Sought: a crystal among 11 crystals that contain tungsten whose formation energy is -0.967 eV/atom, within 0.080 eV/atom. The formation energy is obtained with PBE in CP2K 2026.2, for one candidate at a time.

The following table lists the candidates together with their mean nearest-neighbour distance, taken from earlier calculations.

| candidate | structure | mean nearest-neighbour distance (Å) |
|---|---|---|
| WO3 | ReO3 type | 1.90 |
| Ti2WMoSi8 | C222 | 2.51 |
| W2Mo2Si5Ge3 | Amm2 | 2.63 |
| VW2CN2 | Cm | 2.14 |
| HfGa6W | C2/m | 2.70 |
| Li6WO6 | R-3 | 1.93 |
| WSe3 | ReO3 type | 2.47 |
| Ti3Al11W2 | P4mm | 2.74 |
| InCuW2O8 | C2/c | 1.90 |
| ZrWC | P3m1 | 2.19 |
| HfTaWC3 | P3m1 | 2.22 |

A trend known from earlier results for crystals that contain tungsten was used: a larger mean nearest-neighbour distance mostly goes with a higher formation energy.

The search begins with WSe3, which gives 0.215 eV/atom. The last value lies above the target. Moving to a smaller mean nearest-neighbour distance, Li6WO6 (1.93 Å) is calculated, and -2.122 eV/atom is obtained. A straight line through the last two results puts the target at a mean nearest-neighbour distance of about 2.20 Å. Of the remaining candidates, ZrWC comes closest (2.19 Å), and it gives -0.389 eV/atom. A straight line through the last two results puts the target at a mean nearest-neighbour distance of about 2.10 Å. Of the remaining candidates, VW2CN2 comes closest with 2.14 Å, and it gives -0.603 eV/atom. The search is concluded without a match. From the results obtained and the rule used to guide the search, the wanted crystal is expected to have a mean nearest-neighbour distance between 1.93 Å and 2.14 Å, but none of the untried candidates falls within this interval. The closest value found was that of VW2CN2, -0.603 eV/atom.